The volume per atom of WMoN2 (Pmm2) depends on the strain along [010] under uniaxial stress, and the task is to find the setting at which it equals 10.05 Å³ within 0.01 Å³. All calculations use PBEsol in VASP. Only the settings -0.75, 0, +0.75 and +1.5 % are available for the runs.

The first calculation, at +1.5 %, gives 10.08 Å³.

Stretching a crystal usually gives it more volume, as is known from physics. With the current value too high, this fixes the side on which the next setting lies, and 0 % was therefore run. Its result was 10.02 Å³.

A straight line through the last two results reaches the target at about +0.75 %. The nearest available setting is +0.75 %, which gives 10.05 Å³.

This result lies close enough to the target, so no further runs are needed.